The question addressed here is which pressure yields a density of 11.398 g/cm³ for IrMoSiGe (Pmm2), within 0.020 g/cm³. It is answered by PBE calculations in CP2K. Only the settings 0, 3, 6 and 9 GPa could be sampled in the runs.

Starting at 0 GPa, the calculation yields 11.242 g/cm³. Because pressure raises the density, and the current value is too low, the search was moved to 6 GPa. There, 11.543 g/cm³ was obtained. Assuming a linear dependence between the last two points, the target would be reached at about 3.1 GPa. At 3 GPa, the nearest setting available, 11.397 g/cm³ is obtained. The target value, 11.398 g/cm³, is thus reached within the tolerance, and the search was stopped.